Using VASP with HSE06, the workflow calculates the band gap of 11 crystals of space group Immm that contain nitrogen one by one until it finds a value of 2.6 eV, within 0.1 eV. The geometries entering the workflow had already been relaxed using r2SCAN, not the method of the property calculations.

Each candidate's mean atomic mass is already known and serves as a guide. The values are listed below.

\begin{tabular}{lr}
\hline
candidate & mean atomic mass (u) \\
\hline
ScGa2N3 & 37.7 \\
Hf3AlN2 & 98.4 \\
Hf3GaN2 & 105.5 \\
ScAl2N3 & 23.5 \\
ScIn2N3 & 52.8 \\
YSc2In2N5 & 47.8 \\
Sc2AlN3 & 26.5 \\
Hf3BN2 & 95.7 \\
Y2AlN3 & 41.1 \\
AlGa2N3 & 34.7 \\
Sc4InN5 & 36.5 \\
\hline
\end{tabular}

In earlier results for crystals of space group Immm that contain nitrogen, crystals whose mean atomic mass is higher mostly have a band gap that is smaller, which serves as a guide for the selection.

The first candidate is Sc4InN5, whose band gap comes out as 1.7 eV. With the last result too low, ScAl2N3 is chosen next for its lower mean atomic mass of 23.5 u. Its calculation gives 2.6 eV. Since the result lies within the tolerance around the target of 2.6 eV, this crystal is the one sought, and the search is complete.